Finding the biaxial strain in the (0001) plane at which ZnCuS2 (P3m1) reaches a target maximum zone-centre phonon frequency without LO shift

We determine at what biaxial strain in the (0001) plane the maximum zone-centre phonon frequency without LO shift of ZnCuS2 (P3m1) comes to 322.2 cm⁻¹ within a tolerance of 0.5 cm⁻¹. The calculations are carried out with PBEsol in the unnamed code. Within the present set of calculations, the setting can take only the values 0, +1, +2 and +3 %, and values in between are not accessible.

We begin at 0 %, where the calculation yields 328.9 cm⁻¹.

With the first run placed at the outermost setting and its result above the target, every remaining candidate lies on one side. The next step is +2 %, and it gives 321.9 cm⁻¹. With this value inside the tolerance, the search is complete after two runs.